### Al2CuAg (Pmm2): the strain along [001] under uniaxial stress required for a prescribed volume per atom

Calculations at the r2SCAN level in VASP 6.6.1 were used to locate the strain along [001] under uniaxial stress at which Al2CuAg (Pmm2) attains a volume per atom of 14.94 Å³, to within 0.01 Å³. Runs can be carried out only at 0, +1.5, +3 and +4.5 %, with no intermediate settings.

We began at 0 %, which yields 14.85 Å³. It is known that stretching a crystal usually gives it more volume. As the value reached so far is too low, the search moves to the side this points to, where +3 % gives 15.02 Å³. From a straight line through the last two points, the target should lie at roughly +1.6 %. The run at +1.5 %, the nearest setting available, yields 14.94 Å³. With this result inside the tolerance, the search stops, having taken three runs in total.